## Finding the pressure that gives MoSe2O9 (Cmmm) the wanted volume per atom

The aim is to locate the pressure for which MoSe2O9 (Cmmm) has a volume per atom of 12.818 Å³, accurate to 0.040 Å³, and VASP calculations at the PBEsol level serve this purpose. Because runs can be performed only at 0, 3, 6 and 9 GPa, the discussion that follows is confined to these settings.

The search begins at 0 GPa, where the result is 13.097 Å³.

The result so far was too high, and since pressure lowers the volume per atom, the next run used 3 GPa, which gave 12.796 Å³.

As this result falls within the tolerance around the target of 12.818 Å³, the search stopped at this point.

Interpolated between the runs, the setting for a value of precisely 12.818 Å³ is about 2.78 GPa.